# Biaxial strain in the (001) plane required for a given mean nearest-neighbour distance of SiGe7 (Pmm2)

The question is which biaxial strain in the (001) plane gives SiGe7 (Pmm2) a mean nearest-neighbour distance of 2.4450 Å, allowing 0.0007 Å. It is settled by MACE-MPA-0 calculations in MACE. Calculations are available only at the following settings: -0.5, 0, +0.5 and +1 %.

At +1 %, the starting point, the result is 2.4586 Å. It is known that stretching a crystal usually moves its atoms apart. With the current value too high, the next run uses +0.5 % and yields 2.4548 Å. Drawing a straight line through the two latest results puts the target near −0.79 %. At −0.5 %, the nearest setting, the result is 2.4451 Å. The search is complete after three runs, since the result lies within the tolerance.